Which of the films that contain selenium has the desired electron affinity?

Calculations with PBEsol in SIESTA 5.4.2 are used to identify which of 9 films that contain selenium reaches an electron affinity of 3.403 eV, within 0.040 eV, by taking the candidates one at a time. The structures used here were not relaxed with the same method but had been relaxed beforehand with HSE06.

Each candidate's band gap is available from earlier calculations, and the table that follows sets these values side by side.

```
candidate          crystal structure    film  band gap (eV)
Zn3Hg2Se5(100)                  Imm2   8.2 Å            1.4
Sr5TeSe4(001)                   I4/m   6.3 Å            2.6
HfCu2Se3(110)                   C2/m  11.2 Å            0.9
Zn4CdTeSe4(11-20)                R3m   4.1 Å            2.7
Pb5Te3Se2(11-20)                R-3m   4.5 Å            1.4
MgSn2Pb2Se5(100)                Imm2   8.3 Å            1.1
MgZnSe2(110)                   I-42d   6.2 Å            2.5
Mg6Se5S(010)                    C2/m  11.5 Å            1.2
Ag2SiSe3(100)                 Cmc2_1  12.0 Å            1.2
```

Since earlier results for films that contain selenium show that a larger band gap mostly goes with a smaller electron affinity, the band gap of each candidate serves as a guide in choosing which one to try.

Our first calculation is for Zn4CdTeSe4(11-20), and it returns an electron affinity of 3.240 eV. That result is too low, so a crystal with a smaller band gap comes next: MgZnSe2(110), whose band gap is 2.5 eV. It gives 3.402 eV. This is within the tolerance around the target of 3.403 eV, so the crystal sought has been found.